### Finding the pressure that gives LaAgSO (P3m1) the wanted density

We want the pressure at which LaAgSO (P3m1) has a density of 5.736 g/cm³, within 0.005 g/cm³. The calculations for this are done with PBEsol in GPAW. The available settings are 0, 0.5, 1 and 1.5 GPa, and runs can only be done at these values.

The first run, at 0 GPa, gives 5.703 g/cm³. So far the value is too low. Here some physics helps: pressure raises the density. Following that, we try 1 GPa and get 5.769 g/cm³.

A straight line through the last two runs reaches the target at about 0.50 GPa. The nearest setting available is 0.5 GPa, and it gives 5.736 g/cm³. We have hit the target of 5.736 g/cm³ closely enough, so no more runs are needed. In total the search took three runs.